# Searching crystals that contain yttrium for a given mean nearest-neighbour distance

The aim is to find, among 11 crystals that contain yttrium, a crystal whose mean nearest-neighbour distance is 2.817 Å, to within 0.040 Å. Candidates are calculated one after the other using PBEsol in Quantum ESPRESSO 7.5. The table below gives the known mean atomic mass for each candidate.

<table>
<tr><th>candidate</th><th>structure</th><th>mean atomic mass (u)</th></tr>
<tr><td>YSc2InN4</td><td>I4/mmm</td><td>43.71</td></tr>
<tr><td>YSe</td><td>rock salt</td><td>83.94</td></tr>
<tr><td>Y2Hf3PC4</td><td>R3m</td><td>79.23</td></tr>
<tr><td>LaYH2O4</td><td>P-1</td><td>36.73</td></tr>
<tr><td>Y2AlGaO6</td><td>P-6m2</td><td>37.05</td></tr>
<tr><td>YNiSi3</td><td>Cmmm</td><td>46.37</td></tr>
<tr><td>LaYV2O8</td><td>I-4m2</td><td>38.14</td></tr>
<tr><td>YNi5</td><td>P6/mmm</td><td>63.73</td></tr>
<tr><td>YPt3</td><td>Cu3Au type</td><td>168.54</td></tr>
<tr><td>YIn3O6</td><td>R3</td><td>52.94</td></tr>
<tr><td>Y3Ga2InN6</td><td>Cm</td><td>50.42</td></tr>
</table>

Earlier results for crystals that contain yttrium show that those with a higher mean atomic mass mostly have a larger mean nearest-neighbour distance, which helps guide the choice. A first calculation for Y2AlGaO6 yields a mean nearest-neighbour distance of 1.960 Å. That is too low, so the next candidate has a higher mean atomic mass: YSe, with 83.94 u. It gives 2.844 Å. The result falls within the tolerance, so this crystal is the answer and no more candidates need checking.